## Finding the strain along [010] under uniaxial stress that gives Se (C222_1) a chosen minimum direct gap

Our question is at what strain along [010] under uniaxial stress the minimum direct gap of Se (C222_1) reaches 1.851 eV, allowing a tolerance of 0.004 eV. To answer it, we run calculations with TASK in GPAW. The structures used here were not relaxed with the same method but had been relaxed beforehand with rev-vdW-DF2. Only -3, -2, -1 and 0 % are available as settings for the runs, and any answer must be chosen from among them.

We begin with a first run at 0 %, which gives 1.823 eV. Since the first run sat at the edge of the available settings and its value was too low, all remaining candidates lie on one side. Of these, −2 % comes next, and it gives 1.878 eV. A linear estimate from the last two runs points to roughly −1.0 %. The nearest setting we can use is −1 %, which gives 1.851 eV. This is close enough to 1.851 eV to count as a match, so no further runs are needed. In total we made three runs.